**Finding a crystal with a set minimum direct gap among crystals of three elements**

One of 12 crystals of three elements is wanted whose minimum direct gap is 1.472 eV within 0.100 eV. The minimum direct gap comes from WC runs in GPAW 26.7.0, one crystal per run. Structures were relaxed beforehand with PBE.

For all candidates, the mean atomic mass is known in advance:

| candidate | structure | mean atomic mass (u) |
|---|---|---|
| YAlO3 | C2/m | 32.8 |
| GaInO3 | R32 | 46.5 |
| Y3NbO7 | Cmmm | 42.9 |
| NaNbO3 | R3c | 32.8 |
| YAlN2 | P3m1 | 36.0 |
| K4ZnP2 | R-3m | 40.5 |
| MgZn3O4 | Amm2 | 35.6 |
| TiSiO4 | F222 | 23.3 |
| TiSiO4 | P-42_1m | 23.3 |
| ScAlN2 | P3m1 | 25.0 |
| AlInAs2 | R3m | 72.9 |
| MgSnO3 | cubic perovskite | 38.2 |

In earlier results for crystals of three elements, mean atomic masses and minimum direct gaps mostly move in opposite directions: a higher mean atomic mass, a smaller minimum direct gap. The selection follows this trend.

The calculation for NaNbO3, the first candidate, yields 2.785 eV. The result is above the target. We move to a higher mean atomic mass and take GaInO3 (46.5 u), which gives 1.522 eV. It meets the target 1.472 eV, and the search ends with this crystal.